**Solving for pressure: the band gap of SiO2 (P3_221)**

At which pressure does the band gap of SiO2 (P3_221) reach 6.81 eV, within 0.04 eV? r2SCAN calculations in the unnamed code answer this. Runs are possible at -2, -1, 0, 0.9, 2.1, 4.5, 9, 22.5 and 30 GPa, and at no other setting.

At 0 GPa, the first calculation yields 6.60 eV. This falls short of the target, and one point cannot tell the direction. A second run at −2 GPa gives 6.38 eV. Through the last two results, a straight line hits the target near 1.91 GPa. At 2.1 GPa, the nearest setting we can use, we get 6.78 eV. The result meets the target 6.81 eV within the tolerance, and we stop here after three runs.